At what biaxial strain in the (0001) plane does SiC (P6_3mc) have a maximum zone-centre phonon frequency without LO shift of 1169.2 cm⁻¹, within 5.0 cm⁻¹? This is determined by calculation, using MEAM in LAMMPS. The settings that can be calculated are 0, +0.75, +1.5 and +2.25 %. Values in between cannot be run.

The initial run was made at 0 % and gave 1205.2 cm⁻¹. Because the first setting was at the edge of the range and its value was too high, the remaining settings all lie in one direction. +0.75 % follows and returns 1195.6 cm⁻¹. A straight line through the last two runs reaches the target at about +2.81 %. The nearest available setting is +2.25 %, which gives 1156.6 cm⁻¹. A straight line through the last two runs suggests +1.77 %. The nearest setting that can be used is +1.5 %, giving 1179.8 cm⁻¹. Neither +1.5 % nor +2.25 % gives a result within tolerance, although the target of 1169.2 cm⁻¹ lies between them and no setting sits between the two. The closer of the pair is +1.5 %, with 1179.8 cm⁻¹. Interpolating linearly gives an estimate of about +1.84 %.